## Volume per atom of NaLi3H4 (Pmmm) as a function of biaxial strain in the (100) plane

This search determines the biaxial strain in the (100) plane that brings the volume per atom of NaLi3H4 (Pmmm) to 9.76 Å³ (tolerance 0.03 Å³). Each run is a PBE calculation in VASP. Runs are available only at -1.5, -0.75, 0, +0.75 and +1.5 %.

Run 1 at 0 %: 9.63 Å³. The current value is too low, and stretching a crystal usually gives it more volume. This points to +0.75 % as the next setting. It gives 9.76 Å³. This is within the tolerance, and the search ends.